Among 9 crystals that contain niobium, one with a density of states near the Fermi level of 0.875 states/eV per atom within 0.020 states/eV per atom is sought. Each candidate is calculated separately using LDA in SIESTA 5.4.2. From earlier calculations, the mean nearest-neighbour distance of each candidate is known. The values are given in the following table.

```
candidate   structure  mean nearest-neighbour distance (Å)
TaNb3N4          R-3m                                2.171
NbWN2Cl2           Cm                                2.165
NbPCl             R3m                                2.477
Nb4SiCN2         C2/m                                2.182
TaNbC2           Pmm2                                2.237
NbWO4            Cmmm                                1.980
Nb2Si3GeC4        R3m                                1.974
NbSbP2I2        P-6m2                                2.752
Nb2CuAg          P4mm                                2.701
```

The choice was guided by earlier results for crystals that contain niobium, in which a larger mean nearest-neighbour distance mostly comes with a higher density of states near the Fermi level. The first candidate is NbWO4, with a density of states near the Fermi level of 0.457 states/eV per atom. The value is under the target. Next is NbPCl, whose mean nearest-neighbour distance is larger, at 2.477 Å. The result is 0.816 states/eV per atom. Too low a value calls for a larger mean nearest-neighbour distance. The next candidate, Nb2CuAg with 2.701 Å, gives 0.885 states/eV per atom. With this result the search is complete: this crystal is the one required.